**Finding a match for a specified substitution energy among lead-doped crystals**

The goal was to identify which of 13 lead-doped crystals has a substitution energy of 1.208 eV to within 0.090 eV. For this purpose, the substitution energy was calculated with r2SCAN+D3(BJ) in VASP, one candidate after another. Values of the change in volume per atom for all candidates are available from earlier calculations and are listed below.

```
candidate  crystal structure                      defect  change in volume (%)
SbBr3                    R-3  Pb-doped, cell of 32 atoms                  -3.5
Bi2BrClO2               P4mm  Pb-doped, cell of 24 atoms                   0.5
Ga4TeSe2S               P3m1  Pb-doped, cell of 32 atoms                   2.7
GaSe                   P-6m2  Pb-doped, cell of 32 atoms                   2.3
GaIn3Se4                P3m1  Pb-doped, cell of 32 atoms                   2.5
Sb2S3                   C2/m  Pb-doped, cell of 30 atoms                  -1.0
PtSe2              CdI2 type  Pb-doped, cell of 27 atoms                   8.2
BiSI                    Pnma  Pb-doped, cell of 24 atoms                  -0.3
ScAlSe3                 P3m1  Pb-doped, cell of 35 atoms                   3.2
BiSBr                   Pnma  Pb-doped, cell of 24 atoms                  -0.4
Sb2Te2Se                R-3m  Pb-doped, cell of 35 atoms                   0.0
SbI3                     R-3  Pb-doped, cell of 32 atoms                   0.0
BiSbTe2S                 R3m  Pb-doped, cell of 35 atoms                   0.1
```

The choice of candidates was guided by earlier results for lead-doped crystals, in which a larger change in volume per atom mostly goes together with a higher substitution energy.

We began with Pb-doped Sb2S3, for which the calculation yields 0.034 eV.

The value falls short of the target, and we therefore selected Pb-doped GaIn3Se4, whose change in volume per atom of 2.5 % is larger. Its calculation gives 1.223 eV.

The crystal thus meets the target of 1.208 eV within the tolerance and is the one the search was aimed at.